# Tuning the electron affinity of GeSe (single layer) by share of Se replaced by S

Which share of Se replaced by S gives GeSe (single layer) an electron affinity of 3.388 eV, within 0.005 eV? Runs with PBEsol in GPAW are used to find it. Runs are available only at 0, 25, 50, 75 and 100 %.

Starting at 100 %, the calculation gives 3.344 eV.

The starting setting was the most extreme one available. Its value fell short of the target. Settings on the far side do not exist, so the search moved the other way. With 50 %, the value is 3.388 eV. This is within the tolerance of the target, so the search stops.